You vary the share of Sb replaced by Bi for GaSb (zinc blende) until its lattice parameter a comes to 6.30 Å within 0.01 Å. The calculations run in UPET with PET-MAD-S 1.6. You can run the calculation only at 0, 25, 50, 75 and 100 %.

You start at 50 % and obtain 6.25 Å. This lies too low. To learn which way the value moves, a second run at 75 % follows, giving 6.31 Å. That meets the target within the tolerance. The search ends here, after two runs. Between the runs, the value would hit exactly 6.30 Å near 70.8 %.